The target is a Young's modulus of 74.05 GPa, within 6.00 GPa. The candidates are 11 crystals of 5 elements. Each run uses SevenNet-l3i5 in SevenNet 0.13.0 on one candidate.

The following table gives the formation energy of each candidate. The values come from earlier calculations.

\begin{tabular}{lr}
\hline
candidate & formation energy (eV/atom) \\
\hline
La2MnCoSiGe (Pmm2) & -0.58 \\
Mn2AlInCd2Cu2 (P4mm) & 0.05 \\
TaNb2Co3SiGe2 (Amm2) & -0.50 \\
Sc4Al2GaInN8 (Cmmm) & -1.17 \\
ScZr2Hf2AlN2 (P3m1) & -1.04 \\
Ga5SbAsPN2 (Cm) & -0.07 \\
Zn2Al2GaInO8 (C2/m) & -2.10 \\
Mg4SiGe2SnO12 (P1) & -2.08 \\
Sc2AlGaIn2N6 (Cm) & -0.82 \\
Al3GaIn2As3N3 (Cm) & -0.26 \\
BaSrTiSnO6 (Pmm2) & -2.65 \\
\hline
\end{tabular}

Among crystals of 5 elements, a higher formation energy mostly goes with a lower Young's modulus. The search uses this to pick candidates.

1. A first calculation for Ga5SbAsPN2 yields a Young's modulus of 57.70 GPa.
2. This result is too low. A crystal with a lower formation energy is therefore next. This is Al3GaIn2As3N3, with a formation energy of −0.26 eV/atom. It gives 68.95 GPa.

This value is close enough to the target. No further crystal is checked.